Finding the biaxial strain in the (001) plane that gives ZrGeO4 (I4_1/a) a chosen static permittivity

The question here is at which biaxial strain in the (001) plane the static permittivity of ZrGeO4 (I4_1/a) reaches 19.8, within 0.1. We answer it with r2SCAN calculations in the unnamed plane-wave code. The list of possible settings is short: 0, +1.5, +3 and +4.5 %. Nothing outside that list can be run.

A first run at 0 % gives 17.1. Since the first run sat at one end of the range and its value was already too low, there is only one direction left to go. So we move to +3 %, which gives 18.6. If we draw a straight line through the last two points, it hits the target near +5.4 %. So we run at +4.5 %, the closest available setting, and get 19.8. That is within the tolerance of the target, so the search ends here.